Calculations with LDA in VASP 6.6.1 search 13 crystals that contain palladium for a Fermi velocity of 8.66 ×10⁵ m/s, within 0.10 ×10⁵ m/s. One candidate is calculated at a time. Structure relaxation was done earlier, with PBE. Each candidate's mean atomic mass is known beforehand, as listed below.

| candidate | mean atomic mass (u) |
|---|---|
| MnCoNiPd (Pmm2) | 69.75 |
| Mn2CoPd (P4/mmm) | 68.81 |
| NiCuAgPd (Cm) | 84.13 |
| NiPdTeSe (P3m1) | 92.92 |
| MnFeCoPd (P4mm) | 69.03 |
| MnNiPdPt (Pmmm) | 103.78 |
| CoPdRu2 (P4/mmm) | 91.87 |
| CoNi2Pd (P4/mmm) | 70.68 |
| Pd2TeSe (P-6m2) | 104.85 |
| Fe2CoPd (I4/mmm) | 69.26 |
| Fe2CoPd (P4/mmm) | 69.26 |
| Ni3Pd (Cu3Au type) | 70.62 |
| AuPdSn2 (P-3m1) | 135.20 |

Among crystals that contain palladium, a higher mean atomic mass mostly goes with a higher Fermi velocity, according to earlier results. The search made use of this.

The search begins with MnFeCoPd, which gives 1.81 ×10⁵ m/s.

This is too low. A crystal with a higher mean atomic mass is next. This is AuPdSn2, with a mean atomic mass of 135.20 u. It gives 8.71 ×10⁵ m/s.

This crystal is the one sought. The search needed two runs in total.